Among 10 crystals that contain aluminium, one with a minimum direct gap of 3.064 eV, within 0.100 eV, was to be found. Candidates were calculated one at a time with PBE in VASP. The formation energy of each candidate is known from earlier calculations and is listed below.

| candidate | structure | formation energy (eV/atom) |
|---|---|---|
| Al3Ga3As5N | Pmm2 | -0.2899 |
| AlIn4P5 | R3m | -0.2926 |
| Sr4TaAlO8 | C2/m | -2.9789 |
| Al5SbAs3P3 | Cm | -0.3633 |
| AlIn3P4 | Pmm2 | -0.3238 |
| AlBP2 | P-4m2 | -0.2652 |
| AlP | R-3m | -0.3466 |
| AlGaAu2S4 | I-4 | -0.4701 |
| YAlB2N4 | Pm | -0.9035 |
| TaAlN2O | Cc | -1.6289 |

The candidates were chosen with the help of earlier results for crystals that contain aluminium, in which a higher formation energy mostly goes together with a smaller minimum direct gap. The first calculation was done for AlP and gave a minimum direct gap of 0.771 eV. To bring the result up, TaAlN2O was taken next, as its formation energy of -1.6289 eV/atom is lower. It gave 3.122 eV. The tolerance is met, so this is the crystal that was being looked for.